# Finding the biaxial strain in the (100) plane that gives Ga3AlAs4 (I-42m) a chosen minimum direct gap

The aim is to find the biaxial strain in the (100) plane that brings the minimum direct gap of Ga3AlAs4 (I-42m) to 0.53 eV within 0.01 eV. We calculate this with PBEsol in GPAW 26.7.0. We compute this quantity only at 0, +0.5, +1 and +1.5 %.

Starting at 0 %, we obtain a value of 0.75 eV.

Because the first run sits at an extreme setting and its value exceeds the target, every remaining candidate lies on one side. The next run uses +0.5 % and yields 0.67 eV.

From a linear estimate, the target lies at about +1.38 %. The nearest setting we can use is +1.5 %, and it yields 0.53 eV.

This result lies within the tolerance, and the search ends.